Which of these 12 crystals of space group R-3c has a minimum direct gap of 2.92 eV, within 0.10 eV? We calculate the minimum direct gap one candidate at a time with LDA in Quantum ESPRESSO. From previous calculations we know the volume per atom for every candidate. Here they are:

```json
[
  {"candidate": "MgCO3", "volume per atom (Å³)": 8.93},
  {"candidate": "Ba3W2O9", "volume per atom (Å³)": 14.05},
  {"candidate": "GaBO3", "volume per atom (Å³)": 8.37},
  {"candidate": "Al2O3", "volume per atom (Å³)": 8.38},
  {"candidate": "InBO3", "volume per atom (Å³)": 10.13},
  {"candidate": "AlBO3", "volume per atom (Å³)": 7.75},
  {"candidate": "W2Pb3O9", "volume per atom (Å³)": 13.31},
  {"candidate": "LiNbO3", "volume per atom (Å³)": 10.30},
  {"candidate": "LiBiO3", "volume per atom (Å³)": 11.60},
  {"candidate": "Ca3W2O9", "volume per atom (Å³)": 11.77},
  {"candidate": "LaAlO3", "volume per atom (Å³)": 10.55},
  {"candidate": "Sr3W2O9", "volume per atom (Å³)": 12.56}
]
```

Previous calculations on crystals of space group R-3c show a pattern: where the volume per atom is larger, the minimum direct gap is mostly smaller. This steers our choice.

Our first calculation, for AlBO3, gives 5.91 eV. To bring the value down to the target, we chose a crystal with a larger volume per atom, namely Ca3W2O9 at 11.77 Å³. The result is 3.24 eV. Drawing a straight line through the two latest results, the target should sit at a volume per atom of roughly 12.25 Å³. Among those left, Sr3W2O9 is nearest at 12.56 Å³. Its result is 3.34 eV. Contrary to the rule of thumb, Sr3W2O9 took us further from the target. Clearly the volume per atom doesn't decide everything, and the search goes on. To bring the value down to the target, we chose a crystal with a larger volume per atom, namely W2Pb3O9 at 13.31 Å³. The result is 2.91 eV. That matches the target of 2.92 eV, so this crystal is our answer and the search is done.